# Finding the strain along [1-100] under uniaxial stress that gives LaAlO3 (R-3c) the wanted band gap

At which strain along [1-100] under uniaxial stress does the band gap of LaAlO3 (R-3c) come to 5.35 eV, within 0.02 eV? Calculations with HSE06@PBE in GPAW 26.7.0 answer this. The crystal structures were relaxed beforehand with LDA, a different method from the one used for these values. You may choose from 0, +0.8, +1.6 and +2.4 %, and no other settings are possible.

We start at +2.4 % and obtain 5.29 eV. Since the starting setting was an extreme one and its result came out too low, the search can only move in one direction. Trying +1.6 % gives 5.34 eV. With this, the result is within the tolerance and we stop after two runs.